### Controlling the volume per atom of WMo7N8 (P-6m2) by biaxial strain in the (0001) plane

For WMo7N8 (P-6m2), we seek the biaxial strain in the (0001) plane at which the volume per atom comes to 10.349 Å³ within 0.020 Å³, using PBE calculations in Quantum ESPRESSO 7.5. Calculations are available only at -0.8, 0, +0.8 and +1.6 %, so the answer must be chosen from these settings.

At 0 %, the starting point, the result is 10.101 Å³. It is known that stretching a crystal usually gives it more volume. The present value is too low, so the search moves to +1.6 % and obtains 10.337 Å³. This meets the target of 10.349 Å³ within the tolerance, and no further runs are needed.